We ask what biaxial strain in the (001) plane brings the band gap of Na2CO3 (C2/m) to 6.476 eV, allowing a deviation of 0.002 eV. The answer is sought through calculations with PBE0@PBE in GPAW. It should be said that the structures were not relaxed in these calculations but had been relaxed beforehand with PBE. Only the settings -2.4, -1.2, 0, +1.2 and +2.4 % are open to calculation, which means that the value in question has to be located within this fixed set.

Starting at 0 %, one obtains 6.459 eV.

The value is below the target, and a single run leaves open which way to go. A further run is therefore made at -1.2 %, with the result 6.476 eV. That is close enough to 6.476 eV, so no further run is needed.